The goal is a band gap of 0.414 eV for GeTe (R3m), within 0.010 eV. We vary the pressure and calculate each setting with r2SCAN in GPAW. We can run the calculations only at 0, 1, 2, 3 and 4 GPa.

We begin with 4 GPa, which gives 0.271 eV. We begin at the edge of the range and get a value that is too low. This leaves one direction open, so we continue with 2 GPa and obtain 0.414 eV. That is within the tolerance, so no further runs are needed.